### Selecting from crystals that contain zinc by maximum zone-centre phonon frequency without LO shift

The search covers 14 crystals that contain zinc and seeks a maximum zone-centre phonon frequency without LO shift of 233.81 cm⁻¹, within 20.00 cm⁻¹, using r2SCAN in the unnamed plane-wave code for one candidate after another. Earlier calculations give the volume per atom of each candidate, as the following table lists.

```
candidate          volume per atom (Å³)
ZnGa2O4 (spinel)                  10.31
MgZn3O4 (P3m1)                    11.81
Zn4SeS3 (Pm)                      20.34
MgZnO2 (Pmc2_1)                   11.80
ZnAg2SnSe3S (Cm)                  25.40
ZnO (P4_2/mnm)                    12.34
Mg2Zn5Te6S (R3m)                  28.61
ZnGeO2 (P3m1)                     15.21
Ba2ZnMoO6 (Fm-3m)                 13.34
Zn2CdHgS4 (R3m)                   22.51
MgZnTe2 (Pmc2_1)                  31.19
ZnCdSeS (R3m)                     23.97
K2ZnCdBi2 (P-6m2)                 35.64
Zn3CdSeS3 (Cm)                    21.75
```

In earlier results for crystals that contain zinc, the maximum zone-centre phonon frequency without LO shift is mostly lower when the volume per atom is larger. The candidates are chosen with this in mind. Starting with Ba2ZnMoO6, the search obtains 779.41 cm⁻¹. Since the value lies above the target, the search picks MgZnTe2, whose volume per atom of 31.19 Å³ is larger. It gives 259.98 cm⁻¹. The result exceeds the target. The search moves to a larger volume per atom and takes K2ZnCdBi2 (35.64 Å³), which gives 152.42 cm⁻¹. The search ends without a match. The results so far and the rule that guides the search place the wanted crystal at a volume per atom between 31.19 Å³ and 35.64 Å³, but no untried candidate falls in that range. The closest result belongs to MgZnTe2, at 259.98 cm⁻¹.